Crystals that contain oxygen: locating a crystal by its minimum direct gap

Among 11 crystals that contain oxygen, I searched for a minimum direct gap of 2.322 eV within 0.100 eV, running LDA in CP2K for one candidate at a time. Before these calculations, all crystal structures were relaxed with PBE. Known beforehand for each candidate is its mean atomic mass:

```
candidate        mean atomic mass (u)
TiSi2O6 (C222)                   22.2
AlGaO3 (R32)                     28.9
NaZnP2HO7 (P-1)                  21.9
NiO2 (Fd-3m)                     30.2
Ca2ZnCdO4 (Pm)                   40.2
ZrTiO4 (I-4m2)                   33.8
ZrTi3O8 (P-4m2)                  30.2
LaAl2BiO6 (R32)                  49.8
NaCaAsO4 (Pnma)                  28.9
ScAlO3 (R32)                     24.0
Al2O3 (Ia-3)                     20.4
```

Earlier results for crystals that contain oxygen show that those with a higher mean atomic mass mostly have a smaller minimum direct gap. That guides the choice here.

1. The first run, for TiSi2O6, gives 4.027 eV.
2. Since the value is too high, a higher mean atomic mass is needed. ZrTiO4, with 33.8 u, gives 2.364 eV.

This crystal meets the target within the tolerance. Total: two runs.